Picking from crystals that contain cadmium a crystal with the right effective electron mass

Among 11 crystals that contain cadmium, the aim was to find one whose effective electron mass is 0.17 mₑ, give or take 0.01 mₑ. Each candidate was calculated in turn with r2SCAN, using VASP.

Earlier calculations already give us the band gap for every candidate, listed here:

| candidate | structure | band gap (eV) |
|---|---|---|
| Mg2CdN2 | P-3m1 | 0.9 |
| Mg2ZnCdO4 | Pmm2 | 1.9 |
| Cd4Te3Se | Pmm2 | 1.0 |
| MgCdTeSe | Pmm2 | 1.7 |
| Mg3CdTe2S2 | Cmm2 | 1.8 |
| Cd4Hg2Se3S3 | P3m1 | 0.4 |
| MnCdSe2 | Cm | 1.5 |
| Sc2CdO4 | spinel | 3.4 |
| Cd2TeSe | P-4m2 | 0.9 |
| MgZnCd2O4 | Pm | 0.9 |
| ZnCd5SeS5 | P2 | 1.5 |

Among crystals that contain cadmium, a larger band gap usually goes with a larger effective electron mass, at least in earlier results. That steered which candidates I picked.

The first candidate was Sc2CdO4, with an effective electron mass of 0.38 mₑ. Being above the target, this pointed towards a smaller band gap, so I took MnCdSe2 next, with a band gap of 1.5 eV, and got 0.17 mₑ. This crystal fits the target, so no further candidates needed checking.